Which of 14 crystals that contain oxygen has a volume per atom of 10.08 Å³, to within 0.30 Å³? The volume per atom is calculated for one candidate after another with PET-OMat-S in UPET. Below, each candidate is listed with its known mean atomic mass.

```
candidate	structure	mean atomic mass (u)
La3YSc4O12	Im-3m	44
Li2SnO3	C2/c	30
SnSiO4	C222_1	35
ZrHf3O8	P2/m	63
NiAgO2	R-3m	50
NaNbO3	R3c	33
MnRu3O8	C2/m	41
Ba2NbBiO6	P4/mmm	67
TiNiO3	R-3	31
NaLaZr2O6	Fm-3m	44
LaTiSO2	P4/mmm	50
ZrSiGe2O6	Pmm2	36
TiAlO3	R3c	25
BaHfGa2O6	I-42m	55
```

In earlier results for crystals that contain oxygen, mean atomic mass and volume per atom mostly rise together: a higher mean atomic mass goes with a larger volume per atom. This guides the choice.

The first candidate is NaNbO3, with a volume per atom of 12.60 Å³. Too high. Next is TiAlO3, whose mean atomic mass of 25 u is lower, with a result of 9.75 Å³. Joining the last two results by a straight line gives a mean atomic mass of about 26 u. Li2SnO3, with 30 u, is nearest among those left and yields 10.12 Å³. That matches 10.08 Å³ closely enough, so the search stops after three runs.